Runs with PBE in VASP determine the pressure at which ScTaPb2O6 (P4/mmm) has a lattice parameter a of 4.054 Å, within 0.003 Å. Only the settings 0, 2, 4 and 8 GPa are available for this search.

The initial setting is 0 GPa, and the result is 4.084 Å. So far the result is too high, and pressure usually shortens the lattice parameters. The next run therefore uses 4 GPa and yields 4.054 Å. With this result inside the tolerance, the search concludes after two runs.